For ScAl2 (cubic Laves), the pressure is sought at which its maximum zone-centre phonon frequency without LO shift comes to 497.63 cm⁻¹, within 3.00 cm⁻¹, by means of PBE calculations performed with SIESTA 5.4.2. Calculations are available only at 0, 2.5, 5 and 10 GPa, so the answer can be given only in terms of these settings.

The first run, at 0 GPa, gives 473.41 cm⁻¹. With the first run at one end of the range producing a value that was too low, only settings lying on one side were left to examine. Of these, 5 GPa came next, and the result was 508.40 cm⁻¹.

Drawing a straight line through the two most recent runs places the target at roughly 3.5 GPa, so the next run is made at the nearest available setting, 2.5 GPa, and gives 491.40 cm⁻¹. Since the target of 497.63 cm⁻¹ falls between the results at 2.5 GPa and 5 GPa, two adjacent settings, and neither is within the tolerance, the search concludes without a match. The nearer of the two is 2.5 GPa, which gave 491.40 cm⁻¹, and a linear interpolation suggests that the target would be reached near 3.4 GPa.